This search goes through 10 crystals of space group Pn-3m one at a time, calculating the formation energy with SevenNet-l3i5 in SevenNet, until one reaches 0.119 eV/atom within 0.020 eV/atom. The volume per atom of each candidate is known from earlier calculations:

| candidate | volume per atom (Å³) |
|---|---|
| Y2O3 | 15.416 |
| Cd3P2 | 24.645 |
| Cd3Bi2 | 35.488 |
| Zn3P2 | 18.651 |
| Mg3Sb2 | 29.927 |
| Ag2O | 18.930 |
| Pt2SiGe3 | 17.608 |
| Cd3Sb2 | 32.792 |
| Zn3Sb2 | 25.470 |
| Cd3As2 | 27.188 |

The choice is steered by earlier results for crystals of space group Pn-3m, in which volume per atom and formation energy mostly rise together, a larger volume per atom going with a higher formation energy.

First up is Ag2O, which gives -0.094 eV/atom.

The value falls short, so we pick Cd3P2, with a larger volume per atom of 24.645 Å³. Result: 0.121 eV/atom.

This crystal meets the target of 0.119 eV/atom, so no further candidates need checking.